The question addressed here is which of 16 crystals that contain tantalum has a formation energy of -1.0092 eV/atom, within 0.1000 eV/atom. The formation energy is calculated with r2SCAN in VASP 6.6.1, one candidate at a time.

For each candidate, the mean nearest-neighbour distance has been obtained in earlier calculations. These values are as follows.

| candidate | structure | mean nearest-neighbour distance (Å) |
|---|---|---|
| Ba2TaBiO6 | Pmm2 | 2.13 |
| K2TaBiO6 | P4/mmm | 2.18 |
| K2TaNbO6 | Pmm2 | 2.11 |
| HfTa3 | P-6m2 | 2.95 |
| TaSN | C2/m | 2.06 |
| Ta3NbN4 | Imm2 | 2.20 |
| TaP | P-62m | 2.43 |
| Ta2Al5Ru | P4/mmm | 2.71 |
| Ti3TaMn4 | C2/m | 2.57 |
| Ta2Ag3 | I4/mmm | 2.84 |
| ZrTi2TaSi4Ge4 | C222 | 2.60 |
| TaClO2 | P4/mmm | 2.07 |
| Ta2NbC3 | C2/m | 2.22 |
| TaCrN2 | P4/mmm | 2.14 |
| TaMoN2 | P-3m1 | 2.20 |
| TaNbAsP | Pc | 2.56 |

For crystals that contain tantalum, earlier results indicate that the formation energy is mostly higher where the mean nearest-neighbour distance is larger. The choice of the next candidate follows this.

The first candidate is Ba2TaBiO6, whose formation energy comes out as -2.6852 eV/atom. Since the value is too low, a candidate with a larger mean nearest-neighbour distance follows, namely ZrTi2TaSi4Ge4 with 2.60 Å. The calculation gives -0.4140 eV/atom. A straight line through the last two results puts the target at a mean nearest-neighbour distance of about 2.48 Å. TaP comes nearest among those left, at 2.43 Å. It gives -0.4105 eV/atom. The result for TaP moved away from the target, contrary to the rule of thumb, so the mean nearest-neighbour distance is evidently not the only factor. The search continues. With the value too high, Ta2NbC3 is chosen next for its smaller mean nearest-neighbour distance of 2.22 Å. Its result is -0.7250 eV/atom. Since the value is too high, a candidate with a smaller mean nearest-neighbour distance follows, namely TaCrN2 with 2.14 Å. The calculation gives -0.9530 eV/atom. The search is complete, since this crystal meets the target, -1.0092 eV/atom.